Searching crystals of space group R-3m that contain selenium for a target bulk modulus

We look among 11 crystals of space group R-3m that contain selenium for a bulk modulus of 109.5 GPa, within 2.0 GPa. The bulk modulus is computed for a single candidate at a time, using PBEsol in Quantum ESPRESSO. Past calculations have worked out the formation energy for each of these crystals. The table below collects them.

| candidate | formation energy (eV/atom) |
|---|---|
| Mg2TeSe | -1.017 |
| K4SeS | -1.083 |
| RbScSe2 | -1.608 |
| RbLaSe2 | -1.782 |
| LiYSe2 | -1.722 |
| Pb2SeS | -0.550 |
| AuIrSe2 | -0.154 |
| LiInSe2 | -0.810 |
| MgBeSe2 | -0.752 |
| Ge2SeS | -0.257 |
| LiSbSe2 | -0.640 |

For crystals of space group R-3m that contain selenium, earlier results point one way. When the formation energy is higher, the bulk modulus is mostly higher too. That helps decide which candidate to try.

1. The first candidate is LiSbSe2. Its bulk modulus comes out at 43.4 GPa.
2. That is too low. So the next crystal should have a higher formation energy. We pick AuIrSe2, with -0.154 eV/atom. It gives 108.4 GPa.

The result is within the tolerance of the target value. This crystal is the answer.